Which of 11 crystals that contain gallium has a formation energy of −0.3702 eV/atom, within 0.0800 eV/atom? We answer this by calculating the formation energy of one candidate after another with PBEsol in VASP 6.6.1.

The following table lists the mean nearest-neighbour distance of the candidates, taken from earlier calculations.

```
candidate    structure  mean nearest-neighbour distance (Å)
GaIr2Pb          P-6m2                               2.6141
GaCu2BS4           I-4                               2.0636
Ga2InBAs4           Pm                               2.2933
Sc5ZrGaTe2        Amm2                               2.8498
GaIn3BiP3         Pmm2                               2.5180
Ga3AsPN           P3m1                               2.1699
LiGa2Pd        Heusler                               2.6347
LaGa2BiO6        P-3m1                               2.0123
Al3Ga2As2N3         Cm                               2.1078
ScAl2GaN4          R3m                               2.0836
Ga3PO7             R3m                               1.7177
```

Earlier results for crystals that contain gallium link a larger mean nearest-neighbour distance to a higher formation energy in most cases, and the candidates are chosen accordingly.

We start with Ga3AsPN, which gives −0.1827 eV/atom. To lower the result, we select ScAl2GaN4, with a smaller mean nearest-neighbour distance of 2.0836 Å. Its value is −1.2075 eV/atom. Linear estimation from the last two results points to a mean nearest-neighbour distance of about 2.1541 Å. We take Al3Ga2As2N3, whose mean nearest-neighbour distance of 2.1078 Å is the closest available, and obtain −0.5760 eV/atom. No untried candidate has a mean nearest-neighbour distance in the interval from 2.1078 Å to 2.1699 Å, which is where the results and the search rule locate the wanted crystal. The search therefore stops here. The nearest result was that of Ga3AsPN, −0.1827 eV/atom.